The goal is a volume per atom of 10.22 Å³ for WMo7N8 (P2/m), within 0.01 Å³, by adjusting the biaxial strain in the (100) plane. The runs below were done with SevenNet-0 in SevenNet 0.13.0. Of all the settings one might want, only -0.5, 0, +0.5 and +1 % can actually be computed.

The first run, at +0.5 %, gives 10.26 Å³.

So far the result is too high, and because stretching a crystal usually gives it more volume, the search moves to 0 %. That run gives 10.22 Å³.

This result is close enough to 10.22 Å³, and the search ends after two runs.